Adjusting share of Ge replaced by Si to bring BaGeO3 (P2_12_12_1) to a target band gap

I want the share of Ge replaced by Si at which BaGeO3 (P2_12_12_1) has a band gap of 4.615 eV, to within 0.060 eV. The runs are r2SCAN calculations in VASP. The structures were relaxed beforehand with PBEsol, not with the method used here. The settings available to me are 0, 25, 50, 75 and 100 %, and no others.

Run 1, at 0 %, gives 4.318 eV. The first run already sat at an end of the available settings and gave a value that is too low. Only one direction is left to try. I took 25 %, which gives 4.345 eV. The value moved toward the target without reaching it, so I continue to 75 % and get 4.854 eV. Drawing a straight line through the last two results, I expect the target near 52 %. I run the closest setting, 50 %, and get 4.642 eV. That is inside the tolerance, and I need no further runs.